Searching crystals that contain bismuth for a target bulk modulus

We searched 9 crystals that contain bismuth for a bulk modulus of 67.9 GPa (tolerance 3.0 GPa), calculating one candidate after another with MACE-MPA-0 in MACE 0.3.16. Earlier calculations give the formation energy of each candidate:

```
candidate	structure	formation energy (eV/atom)
ThBi	Imma	-0.3487
KNb2BiO6	Pmm2	-2.2180
AlGa2Bi3	I-4m2	0.0283
PdPt3Bi7Sb	R3	-0.2782
NiAuBi2	P-3m1	-0.0713
Ni6Sn2BiSb	Pmm2	-0.0951
Al2Ga3Bi2As3	R3m	-0.1501
Mg2In2HgBi	Pm	-0.0675
Bi4SbIO4	C2/m	-0.9597
```

Among earlier results for crystals that contain bismuth, those with a higher formation energy mostly have a lower bulk modulus, which guides the choice here.

For Al2Ga3Bi2As3, the first candidate, the bulk modulus is 47.1 GPa.

The value is too low, so the next candidate, ThBi, has a lower formation energy (-0.3487 eV/atom). It yields 67.8 GPa.

That identifies the crystal sought, and no further candidates are needed.